**Screening of crystals of three elements for a specified mean nearest-neighbour distance**

Which of the 11 crystals of three elements has a mean nearest-neighbour distance of 2.60 Å, within 0.04 Å? To answer this, candidates were calculated one after another with PBEsol in the unnamed code.

The candidates and their known mean atomic masses are listed in the table below.

```
candidate  structure  mean atomic mass (u)
ScHfAl        P4/nmm                 83.48
KV2O5           Pmmn                 27.62
SiGe5N8           Pm                 35.95
Sr2RhO4       I4/mmm                 48.88
Hg2TeSe          R3m                151.94
AlRuN2         P-4m2                 39.02
Ba3Lu2O6      I4/mmm                 77.99
NbCu2Ir       P4/mmm                103.05
In2AuSn2        C222                132.81
Al4Ga3In          Pm                 53.99
In6SbP5           Cm                 80.46
```

In previous work on crystals of three elements, crystals with a higher mean atomic mass were found for the most part to have a larger mean nearest-neighbour distance. This observation informed the order in which candidates were examined.

The first candidate, Ba3Lu2O6, gave a mean nearest-neighbour distance of 2.25 Å. The result lies below the target. The next candidate, NbCu2Ir, has a higher mean atomic mass (103.05 u) and gave 2.62 Å. As the value lies within the tolerance, this is the crystal sought, found after two runs.